At what pressure does the lattice parameter a of NiSi2 (fluorite) reach 5.262 Å, within 0.007 Å? Calculations with PET-OMAD-S in UPET answer the question. Runs were possible at a fixed set of values, namely 0, 4, 8, 12 and 16 GPa.

The search begins at 0 GPa, which gives 5.394 Å. A known effect guides the next step: pressure usually shortens the lattice parameters. The value so far is too high. So the search moves to 8 GPa. That run gives 5.312 Å. Following a straight line through the last two points leads to about 12.9 GPa. The nearest setting on offer is 12 GPa, and it yields 5.275 Å. The last step went the right way, but not far enough. The next run goes further, to 16 GPa, and gives 5.240 Å. The target of 5.262 Å sits between two neighbouring settings, 12 GPa and 16 GPa. Both results stay outside the tolerance. So the search ends without a hit. The closest result belongs to 12 GPa: 5.275 Å. A straight line between the two points meets the target at about 13.5 GPa.